### Progress on finding a wanted band gap among crystals of space group Cm

Which of 14 crystals of space group Cm has a band gap of 0.89 eV, within 0.07 eV? We calculate the band gap one candidate at a time with PBE+D3(BJ) in GPAW. All structures have already been relaxed with PBEsol, and we use them as they are. Below, we list the mean atomic mass of each candidate, available before the search.

| candidate | mean atomic mass (u) |
|---|---|
| AlGa7Sb3As5 | 78 |
| Ga4In2AsP5 | 62 |
| Ga5InN6 | 46 |
| AlGaO3 | 29 |
| Mg3CdTe4 | 87 |
| HgCdSe2 | 118 |
| Al3In2Sb2As3 | 78 |
| Zn3CdTe4 | 102 |
| Ga2In4Sb3As3 | 99 |
| Al4InSb2As3 | 69 |
| Al3Ga3As5P | 58 |
| MgCd2HgS4 | 72 |
| Zn3CdHg2Te6 | 123 |
| AlGaIn4Sb4As2 | 99 |

Among crystals of space group Cm, a higher mean atomic mass mostly goes with a smaller band gap, according to earlier results. The search uses this to pick candidates.

1. First we calculate Ga5InN6 and obtain 1.36 eV.
2. Too high. We therefore turn to Al3Ga3As5P, whose mean atomic mass is higher at 58 u, and obtain 1.33 eV.
3. The last value lies above the target, so the next candidate needs a higher mean atomic mass. We choose MgCd2HgS4 (72 u), which gives 1.20 eV.
4. The linear estimate through the last two points is a mean atomic mass of 105 u. The nearest candidate still open is Zn3CdTe4, with 102 u. The result is 1.10 eV.
5. The result is too high, so we move to a crystal with a higher mean atomic mass: HgCdSe2, with 118 u. It gives 0.00 eV.

With five runs complete, we find no crystal that meets the goal of 0.89 eV. The data and the guiding rule call for a mean atomic mass from 102 u to 118 u, and no untried candidate lies in that window. The closest we get is 1.10 eV, for Zn3CdTe4.